**Finding the biaxial strain in the (110) plane that gives Tl2Te5 (I4/m) the in-plane stress I want**

To find the biaxial strain in the (110) plane at which Tl2Te5 (I4/m) has an in-plane stress of −0.9 GPa (within 0.1 GPa), I ran a series of PET-OMat-S+D3(BJ) calculations with UPET. Keep in mind that the available settings are limited to -1.6, -0.8, +0.8 and +1.6 %.

The first run, at +0.8 %, gives 0.4 GPa. At this point the result is too high. We know that more stretching needs more tensile stress, so the search moves to −0.8 %, and that run gives −0.4 GPa. From a straight line through the last two runs, the target should be met at around −1.80 %. The closest setting is −1.6 %, and it gives −0.8 GPa. That meets the target within the tolerance, so we can stop here.